I looked for the pressure that gives PdPtSiGe (Pm) a lattice parameter b of 3.5387 Å, allowing 0.0040 Å either way. The calculations use PET-OMAD-S in UPET. The available runs cover 0, 2.5, 5, 7.5 and 10 GPa and nothing in between.

I start at 0 GPa and get 3.5926 Å. With the value too high, I used what is known from physics: pressure usually shortens the lattice parameters. That pointed me to 5 GPa, and the run gave 3.5537 Å. A linear estimate gives about 6.9 GPa. The nearest available setting is 7.5 GPa, and there the value is 3.5366 Å. That is within the tolerance, so I ended the search here after three runs.

All runs described above are listed below in the order I made them.

| pressure (GPa) | b (Å) |
|---|---|
| 0 | 3.5926 |
| 5 | 3.5537 |
| 7.5 | 3.5366 |